The question is which of 9 crystals that contain indium has a maximum zone-centre phonon frequency without LO shift of 478 cm⁻¹, within 10 cm⁻¹. The maximum zone-centre phonon frequency without LO shift is calculated one candidate at a time with PBE in SIESTA.

Earlier calculations provide one bulk modulus per candidate. The table lists these values.

| candidate | structure | bulk modulus (GPa) |
|---|---|---|
| InAs | zinc blende | 49 |
| InCdS2Br | C2/m | 37 |
| AlIn2As3 | I-4m2 | 54 |
| In2Cd | antifluorite | 34 |
| GaIn2Sb3 | Cc | 39 |
| ScIn3O6 | R3 | 152 |
| In2Pt | antifluorite | 85 |
| ScIn3N4 | Pm-3m | 154 |
| InAg2Sn | Cmmm | 64 |

For crystals that contain indium, earlier results link the bulk modulus and the maximum zone-centre phonon frequency without LO shift. Where the bulk modulus is higher, the maximum zone-centre phonon frequency without LO shift is mostly higher. This guides the selection.

1. We start with InCdS2Br. The calculation gives 271 cm⁻¹.
2. The result falls short of the target. So we choose In2Pt, whose bulk modulus is higher at 85 GPa. Its result is 132 cm⁻¹.
3. For In2Pt, the result went the wrong way. The bulk modulus alone does not determine the outcome. Since the value is too low, the search moves to a higher bulk modulus: ScIn3N4 (154 GPa), giving 471 cm⁻¹.

This is the crystal that was looked for. No further candidates need to be checked.